I want the biaxial strain in the (001) plane that brings the in-plane stress of Co4RuSi10 (Immm) to -4.0 GPa, within 0.4 GPa, and I find it through PBE calculations in the unnamed plane-wave code. The available settings are -1.5, -0.75, +0.75 and +1.5 %. I cannot run the calculation at any other value.

The run at +1.5 % comes first and gives 2.8 GPa. The value so far is too high. Since more stretching needs more tensile stress, I moved to +0.75 %, which gave 1.6 GPa.

That moved toward the target without reaching it. I continue in the same direction to -1.5 % and get -4.2 GPa. The value is within the tolerance, which completes the search in three runs.